# The Drude plasma energy of crystals of three elements: a search for a set value

We search among 10 crystals of three elements for one with a Drude plasma energy of 5.321 eV. A difference of 0.100 eV is allowed. Each candidate is calculated in turn with PBEsol in VASP. For each candidate, earlier calculations provide the Fermi velocity. The following table collects them.

```json
[
  {"candidate": "LiGa2Rh", "structure": "Heusler", "mean Fermi velocity (×10⁵ m/s)": 8.3},
  {"candidate": "TiAlRu2", "structure": "Heusler", "mean Fermi velocity (×10⁵ m/s)": 3.4},
  {"candidate": "MnNi2Sb", "structure": "Heusler", "mean Fermi velocity (×10⁵ m/s)": 4.6},
  {"candidate": "AlCu2Pt", "structure": "R-3m", "mean Fermi velocity (×10⁵ m/s)": 6.3},
  {"candidate": "MnFeNi", "structure": "P3m1", "mean Fermi velocity (×10⁵ m/s)": 2.8},
  {"candidate": "Co2RuMo", "structure": "P4/mmm", "mean Fermi velocity (×10⁵ m/s)": 3.2},
  {"candidate": "TiMoN2", "structure": "R3m", "mean Fermi velocity (×10⁵ m/s)": 2.4},
  {"candidate": "TiTaN", "structure": "P3m1", "mean Fermi velocity (×10⁵ m/s)": 3.8},
  {"candidate": "Cu2AgRu", "structure": "P3m1", "mean Fermi velocity (×10⁵ m/s)": 4.2},
  {"candidate": "Ni2CuRu", "structure": "R3m", "mean Fermi velocity (×10⁵ m/s)": 2.5}
]
```

For crystals of three elements, earlier results link Fermi velocity and Drude plasma energy. Where the Fermi velocity is higher, the Drude plasma energy is mostly higher too. This helps us pick candidates. The first candidate is TiAlRu2. Its Drude plasma energy comes out as 4.924 eV. This is too low. So we pick a crystal with a higher Fermi velocity: TiTaN, with 3.8 ×10⁵ m/s. It gives 3.155 eV. Against the rule of thumb, TiTaN takes us away from the target. The Fermi velocity is not the only factor. The search continues. Since the value is below the target, the next choice is AlCu2Pt, whose Fermi velocity is higher at 6.3 ×10⁵ m/s. The result is 6.572 eV. This is too high. So we pick a crystal with a lower Fermi velocity: MnNi2Sb, with 4.6 ×10⁵ m/s. It gives 5.300 eV. This crystal meets the target of 5.321 eV. The search ends after four runs.